In this part we want to find the biaxial strain in the (0001) plane at which the volume per atom of TiAs (P6_3/mmc) reaches 17.62 Å³, within 0.04 Å³. To answer this we ran calculations with PBE in VASP. Our choice was restricted to the settings we could actually run, which were -2, -1, 0, +1 and +2 %.

The run at 0 % comes out at 17.45 Å³.
So far the value is too low. We know that stretching a crystal usually gives it more volume, so the next step was +2 %, which gave 17.84 Å³.
From a straight line through the last two runs we expect the target at about +0.9 %. The nearest setting is +1 %, giving 17.64 Å³.
We stopped here, since this result is within the tolerance. In total the search took three runs.